Here, PBEsol calculations in VASP locate the biaxial strain in the (100) plane that gives HfTiN2 (C2/m) a density of 9.75 g/cm³ to within 0.03 g/cm³. Runs are possible at 0, +1.5, +3 and +4.5 % only.

The initial setting is 0 %, and the result is 10.13 g/cm³.

The value so far is too high. Since stretching a crystal usually lowers its density, the search moves to +1.5 %, which gives 9.94 g/cm³.

A straight line through the last two runs reaches the target at about +3.0 %. The nearest available setting is +3 %, and it gives 9.76 g/cm³.

This result is close enough to 9.75 g/cm³, and the search ends after three runs.

The runs above are summarized in the next table, in the order in which they took place.

| strain (%) | density (g/cm³) |
|---|---|
| 0 | 10.13 |
| 1.5 | 9.94 |
| 3 | 9.76 |